Target: a density of 15.46 g/cm³ for WN (P6_3/mmc), within 0.06 g/cm³. Variable: biaxial strain in the (0001) plane. Method: PBE in Quantum ESPRESSO. The set of possible settings is fixed. It consists of -3, -1.5, 0, +1.5 and +3 %.

A first calculation at 0 % yields 15.99 g/cm³. Because stretching a crystal usually lowers its density and the current value is too high, the next setting to try is +3 %. This yields 15.34 g/cm³. Between 0 % and +3 % the value crosses the target. The run at +1.5 % gives 15.66 g/cm³. The search ends without a match. The target 15.46 g/cm³ falls between the results for +1.5 % and +3 %, two neighbouring settings. Neither lies within the tolerance. +3 % comes closest, at 15.34 g/cm³. Linear interpolation puts the target near +2.4 %.